This workflow looks for the biaxial strain in the (110) plane that brings the band gap of Sr2ZnMoO6 (Fm-3m) to 1.92 eV, allowing a deviation of 0.01 eV, and answers the question with PBE calculations in GPAW 26.7.0. No runs can be made between the listed settings, which are -3, -2, -1 and 0 %.

The search begins at 0 %, where the calculation gives 2.09 eV. With the starting setting at the edge of what is available and its result above the target, the search can only proceed in one direction. It moves to −2 %, where the calculation returns 1.95 eV. The value approached the target but did not reach it, so the next run is made further along, at −3 %, giving 1.88 eV. Because the results for the neighbouring settings −3 % and −2 % bracket the target of 1.92 eV without either lying within the tolerance, no setting is selected. The nearer one is −2 %, which gives 1.95 eV. A straight line through both results meets the target at approximately −2.4 %.